Goal: find the pressure at which the band gap of CsAu (CsCl type) reaches 0.841 eV, within 0.010 eV. Calculations with HSE06@PBE in GPAW answer this. Before these runs, all structures were relaxed using r2SCAN. Runs are possible only at 0, 1, 2 and 4 GPa.

The first run, at 1 GPa, gives 1.042 eV. That is too high, and one run does not show which way to go, so a second run is made at 4 GPa. It gives 0.846 eV. This is within the tolerance, so the search ends.